Question: for which share of V replaced by Ta is the density of V3MoO8 (Cm) equal to 5.206 g/cm³, within 0.200 g/cm³? I settle it with calculations at the SevenNet-0 level in SevenNet. I can only carry out calculations at 0, 33.3, 66.7 and 100 % and at no other setting.

At 66.7 % I obtain 6.336 g/cm³.

The value is above the target. To learn which direction lowers it, I run a second point at 100 % and get 7.503 g/cm³.

From the last two points, a straight line gives roughly 34 %. The closest setting I can use is 33.3 %, and it gives 5.243 g/cm³.

This is within the tolerance, so the search ends here after three runs.